Selection of a crystal with a chosen longitudinal speed of sound from crystals that contain calcium

Candidates from a set of 12 crystals that contain calcium are calculated in turn, with PET-OMat-S in UPET, until one has a longitudinal speed of sound within 0.1 km/s of 3.8 km/s. Earlier calculations give the volume per atom for every candidate. The values are as follows.

```
candidate           structure  volume per atom (Å³)
CaY2Te2Se2               P2/m                  32.1
CaMgAsCl                 Pmm2                  24.9
Ca3Ag3Sb2P                P-6                  23.5
CaRh2O6                 P-31m                  13.0
Ca2GeSn                  Amm2                  28.1
CaTiCuH6                F-43m                  11.0
RbCaF3       cubic perovskite                  18.4
CaLiAs                  P-6m2                  21.7
CaCu2SnSe3S                Cm                  25.4
CaAlIn                   Imma                  24.5
CaZn2Pd3               P6/mmm                  18.2
Ca4IBr7                    Cm                  35.5
```

The choice is guided by earlier results for crystals that contain calcium. In these, a larger volume per atom mostly accompanies a lower longitudinal speed of sound.

The search starts with RbCaF3, which gives 5.0 km/s. The result exceeds the target. The next candidate should have a larger volume per atom, and Ca2GeSn, at 28.1 Å³, is chosen. It yields 4.2 km/s. A straight line through the two most recent points reaches the target at a volume per atom of roughly 33.0 Å³. The nearest candidate left is CaY2Te2Se2, at 32.1 Å³, and its result is 3.8 km/s. The result matches the target of 3.8 km/s within the tolerance. This crystal is the one looked for.